Which of 8 crystals of space group I-4m2 has an effective electron mass of 0.12 mₑ, to within 0.01 mₑ? To answer this, the effective electron mass is calculated for one candidate at a time, with revPBE+D3(BJ) in CP2K 2026.2. The table below lists the minimum direct gap of each candidate, taken from earlier calculations.

| candidate | minimum direct gap (eV) |
|---|---|
| Ga4InP5 | 1.508 |
| Ca4SbBr2N | 1.808 |
| Ga4InN5 | 0.988 |
| Cd5TeSe4 | 0.584 |
| Cd2PbSe2S | 1.118 |
| Mg5TeSe4 | 2.167 |
| Al3Ga2As5 | 1.327 |
| Ge2CO2 | 1.492 |

Earlier results for crystals of space group I-4m2 show that those with a larger minimum direct gap mostly have a larger effective electron mass. This guides the choice of the next candidate. The first candidate is Cd2PbSe2S, whose effective electron mass comes out as 0.24 mₑ. The result is above the target. We therefore move to a smaller minimum direct gap and take Cd5TeSe4 (0.584 eV), which gives 0.06 mₑ. The result is below the target. We therefore move to a larger minimum direct gap and take Ga4InN5 (0.988 eV), which gives 0.11 mₑ. This is the crystal that was sought, so the search stops after three runs.